Task: find the strain along [100] under uniaxial stress at which the minimum direct gap of Si2GeN4 (Pm) reaches 4.140 eV, within 0.006 eV. Calculations with GFN1-xTB in tblite 0.8.0 answer this. Permitted settings for the runs are 0, +0.5, +1 and +1.5 %. Intermediate values are not available.

Starting at +1 % gives 4.102 eV.

The first value was too low. A run at +0.5 %, made to find the direction, gives 4.142 eV.

This is close enough to 4.140 eV. The search is complete.